### Selecting one of the crystals with the Heusler structure that contain tungsten by its shear modulus

Among 9 crystals with the Heusler structure that contain tungsten, the aim is to find one whose shear modulus is 28 GPa, within 3 GPa. Each candidate is calculated in turn with PET-OMat-S using UPET.

The candidates and their formation energy, as found in earlier calculations, are as follows.

<table>
<tr><th>candidate</th><th>formation energy (eV/atom)</th></tr>
<tr><td>Ta2CoW</td><td>-0.0626</td></tr>
<tr><td>V2ReW</td><td>-0.2431</td></tr>
<tr><td>NbWMo2</td><td>-0.0931</td></tr>
<tr><td>NbV2W</td><td>0.0014</td></tr>
<tr><td>AlOs2W</td><td>-0.1422</td></tr>
<tr><td>AlNi2W</td><td>-0.1533</td></tr>
<tr><td>TiV2W</td><td>-0.0027</td></tr>
<tr><td>V2WMo</td><td>-0.0930</td></tr>
<tr><td>TaV2W</td><td>-0.0088</td></tr>
</table>

Earlier results for crystals with the Heusler structure that contain tungsten show that those with a higher formation energy mostly have a lower shear modulus. This guides the choice of the next candidate. Starting with NbV2W, the shear modulus comes out at 24 GPa. Since the value is too low, the search turns to a lower formation energy, choosing TaV2W (-0.0088 eV/atom). It gives 29 GPa. This crystal is the one that was looked for, so the search ends after two runs.